### Which strain along [1-100] under uniaxial stress brings the mean nearest-neighbour distance of Cu3Sn (P6_3/mmc) to a set value?

We look for the strain along [1-100] under uniaxial stress that brings the mean nearest-neighbour distance of Cu3Sn (P6_3/mmc) to 2.6280 Å, with a tolerance of 0.0006 Å. Each run uses MACE-MPA-0 in MACE. For this task, you pick your runs from -1.5, 0, +1.5 and +3 % and from nothing else.

Run one uses 0 % and returns 2.6378 Å. The current value is too high. From physics we know that stretching a crystal usually moves its atoms apart, so -1.5 % is the sensible next choice. It yields 2.6283 Å. With this result the search is complete.